# Debye temperature across crystals that contain titanium: searching for a target value

To find which of 12 crystals that contain titanium has a Debye temperature of 654 K within 20 K, I calculated the Debye temperature for one candidate at a time with PET-OMAD-S in UPET 0.3.1.

Earlier calculations give the following mean nearest-neighbour distances for the candidates:

| candidate | structure | mean nearest-neighbour distance (Å) |
|---|---|---|
| TiAlN2 | P4/mmm | 2.0639 |
| HfTi2N3 | I4/mmm | 2.0897 |
| TiRu6Mo | P4/mmm | 2.6807 |
| MgTiAlInN4 | P3m1 | 2.0030 |
| HfTiB4 | Pmmm | 1.9766 |
| TiTa2C3 | Immm | 2.1855 |
| Hf2Ti5N7 | Immm | 2.1195 |
| Hf3TiC4 | Pm-3m | 2.2730 |
| TiN | rock salt | 2.1014 |
| Hf3Ti2WN6 | C2/m | 2.1627 |
| Ti3NbGe2 | I4mm | 2.6213 |
| ZrTi3N4 | Pm-3m | 2.1558 |

A rule of thumb from earlier work on crystals that contain titanium: where the mean nearest-neighbour distance is larger, the Debye temperature is mostly lower. This guides the choice here.

For HfTiB4, the first one tried, the Debye temperature is 815 K.

Too high. A larger mean nearest-neighbour distance should help, so TiTa2C3 is next, with a mean nearest-neighbour distance of 2.1855 Å, and it gives 568 K.

The linear estimate through the last two runs is a mean nearest-neighbour distance near 2.1128 Å. The best match left is Hf2Ti5N7, with 2.1195 Å, giving 650 K.

So this crystal is the one, found after three runs.